The minimum direct gap of Li2NbBiO6 (R3) is to reach 1.548 eV, within 0.010 eV, by choice of the biaxial strain in the (10-10) plane. Runs use PBE in VASP. No settings other than -2, -1, 0, +1 and +2 % are available for runs.

Starting at +2 % gives 1.350 eV. The result of the first run, made at an end of the range, is too low. Only settings on one side are left, and 0 % comes next, giving 1.503 eV. By a straight line through the last two runs, the target lies near −0.6 %. At −1 %, the nearest available setting, the result is 1.543 eV. That is close enough to the target, so the search stops here.